Finding a target minimum direct gap among crystals that contain magnesium

The goal here is to find, among 15 crystals that contain magnesium, one with a minimum direct gap of 2.245 eV, within 0.080 eV. Candidates were calculated one after another with PBE in VASP 6.6.1. Earlier calculations give the following values of formation energy for the candidates.

| candidate | formation energy (eV/atom) |
|---|---|
| MgCu2O4 (I4_1/a) | -1.10 |
| Lu2MgSe4 (spinel) | -1.68 |
| Mg2CdHgSe4 (Pmm2) | -0.82 |
| Mg3Te2S (I-4m2) | -1.02 |
| SrMg2FeH8 (P-3m1) | -0.38 |
| La2MgO4 (I4/mmm) | -3.18 |
| MgTa2SnO8 (Amm2) | -2.32 |
| NaMg2Ta3O10 (P4/mmm) | -2.50 |
| MgHgTeSe (P3m1) | -0.62 |
| Ca2MgZn2O5 (R3m) | -2.14 |
| MgCo2O4 (spinel) | -1.57 |
| Mg3ZnHg2Se6 (P3m1) | -0.79 |
| MgZn4Se5 (R3m) | -0.81 |
| MgZn3S4 (Pmm2) | -0.95 |
| MgZn3Cd2O6 (Cm) | -1.48 |

The choice is guided by earlier results for crystals that contain magnesium. In these, crystals with a higher formation energy mostly have a smaller minimum direct gap.

First in line is SrMg2FeH8. Its minimum direct gap is 1.792 eV. The value falls short, which points to a crystal with a lower formation energy. Next is Mg2CdHgSe4 (-0.82 eV/atom), giving 0.928 eV. With Mg2CdHgSe4 the value went the wrong way, contrary to the rule of thumb. Clearly the formation energy does not decide everything, and the search goes on. Since the value is too low, the next candidate should have a lower formation energy. That is Ca2MgZn2O5, at -2.14 eV/atom, and it yields 1.468 eV. Too low, so we looked for a lower formation energy. The choice is La2MgO4, whose formation energy is -3.18 eV/atom, and the result is 2.632 eV. Drawing a straight line through the two most recent results gives a formation energy of roughly -2.83 eV/atom. Among those left, NaMg2Ta3O10 (-2.50 eV/atom) is nearest, and its result is 2.178 eV. So this is the crystal we were after, and no further candidates need checking.